# Locating a crystal with a specified minimum optical phonon frequency among crystals that contain platinum

Among 13 crystals that contain platinum, we look for one whose minimum optical phonon frequency lies within 2.00 cm⁻¹ of 44.25 cm⁻¹. The calculations use SevenNet 0.13.0 at the SevenNet-0 level, one candidate at a time.

The bulk modulus of each candidate is known from earlier calculations and is listed below.

```
candidate	structure	bulk modulus (GPa)
Fe2Co2Ni3Pt	Pmm2	182
Mn2Ni3Pt3	P4mm	172
FeNi6Pt	P4/mmm	211
Co2NiPt3	C2/m	228
Ni2PdPt	I4/mmm	210
MgPd2Pt5	I4/mmm	185
NiPtSiGe	Pmn2_1	140
Fe2NiPt3	P2/m	172
Fe2NiPt	P3m1	239
Zn3Pt3Sn2	Pm	78
Zr6ZnPt	Pm-3	101
NiCu3Pt2	Cm	198
MnFe2Pt	P3m1	148
```

The choice of candidate is guided by earlier results for crystals that contain platinum: in these, the bulk modulus and minimum optical phonon frequency mostly rise together, so a higher bulk modulus points to a higher minimum optical phonon frequency. The search starts with Fe2NiPt3. Its minimum optical phonon frequency comes out at 48.02 cm⁻¹. As the value exceeds the target, a crystal with a lower bulk modulus is chosen next. This is MnFe2Pt, at 148 GPa, and the result is 45.22 cm⁻¹. This crystal meets the target of 44.25 cm⁻¹, which concludes the search after two runs.